The goal is an effective electron mass of 0.583 mₑ, within 0.020 mₑ, found among 12 crystals that contain cadmium. The effective electron mass of each candidate is calculated in turn with r2SCAN in VASP. From earlier calculations, we already know the band gap of every candidate. The table lists them.

| candidate | band gap (eV) |
|---|---|
| Cd6TeSe3S2 (P3m1) | 0.3 |
| Cd4Bi6ICl (C2) | 0.5 |
| KCdF3 (cubic perovskite) | 3.8 |
| MgCdGe2As4 (I-4) | 0.7 |
| Zn3CdSeS3 (Amm2) | 1.6 |
| MgCd4HgSe4S2 (Cm) | 1.1 |
| MgCdB4H16 (Cmm2) | 5.0 |
| Cd4Se3S (P-43m) | 1.1 |
| Mg2CdN2 (P-3m1) | 0.9 |
| Mg3ZnBe2Cd2S8 (P2) | 3.2 |
| Be4CdS5 (R3m) | 2.3 |
| Zn2CdTe3 (C222_1) | 1.5 |

The choice is guided by earlier results for crystals that contain cadmium. There, crystals with a larger band gap mostly had a larger effective electron mass.

1. The first candidate is Mg3ZnBe2Cd2S8. Its effective electron mass comes out at 0.256 mₑ.
2. Since the result is too low, we turn to MgCdB4H16, which has a larger band gap (5.0 eV). It gives 0.574 mₑ.

This crystal meets the target, and we stop.